Which biaxial strain in the (001) plane gives SrTiO3 (cubic perovskite) a volume per atom of 12.394 Å³, within 0.010 Å³, is determined here by calculations with PBE in Quantum ESPRESSO. Runs could be performed at 0, +0.5, +1 and +1.5 % and at no other settings.

The search begins at 0 %, which gives 12.217 Å³. Here the value was too low, and stretching a crystal usually gives it more volume. The next setting chosen on that basis was +0.5 %, giving 12.301 Å³.

By a linear estimate from the last two runs, the target lies at about +1.05 %. At +1 %, the nearest setting available, the value is 12.387 Å³. Since this is within the tolerance of the target value, the search was complete after three runs.